Calculations with PBEsol in the unnamed plane-wave code were used to find the strain along [010] under uniaxial stress that brings the volume per atom of Sc2S3 (C2/m) to 20.39 Å³ within 0.01 Å³. Calculations are available only at -2.25, -1.5, -0.75 and 0 %.

Starting at -1.5 %, the calculation gives 20.47 Å³.

The value obtained so far is too high, and stretching a crystal usually gives it more volume. The search therefore moved to -2.25 %, where the result is 20.39 Å³.

The result agrees with the target of 20.39 Å³ within the tolerance, so no further runs were made.